We have 16 crystals of space group P4/mmm, and we want the one whose Debye temperature comes to 365.4 K, give or take 20.0 K. Each candidate gets its own PBEsol calculation in GPAW.

Here is the volume per atom for each candidate, known from earlier calculations:

| candidate | volume per atom (Å³) |
|---|---|
| TaVC2 | 10.05 |
| InTlI2 | 34.77 |
| ZrNbCN | 11.38 |
| TaSF2 | 19.18 |
| TiNbRu2 | 14.75 |
| Ge2TeSe | 23.64 |
| La2ScAlO6 | 11.94 |
| Ti2RuMo | 14.70 |
| Al2PtW | 14.53 |
| TaNbGa6 | 15.54 |
| BaZrSeO2 | 19.28 |
| LiPb | 21.67 |
| MgPd | 15.50 |
| AlNi | 11.77 |
| Cs2CuBiF6 | 19.87 |
| BaTaNO2 | 13.72 |

For crystals of space group P4/mmm, earlier results suggest that a larger volume per atom mostly goes with a lower Debye temperature. That tells us which candidate to try.

First up is ZrNbCN, with a Debye temperature of 732.1 K.

The result exceeds the target, so a larger volume per atom is needed. Ge2TeSe has 23.64 Å³ and gives 315.3 K.

The linear estimate from the last two results is a volume per atom of about 22.17 Å³. We take LiPb (21.67 Å³), the closest one left, and get 159.2 K.

That went the wrong way: LiPb took us away from the target. The volume per atom is only a rough guide. As the result falls short of the target, Al2PtW, with a smaller volume per atom of 14.53 Å³, is calculated next and gives 359.0 K.

This is the one, so we stop the search here.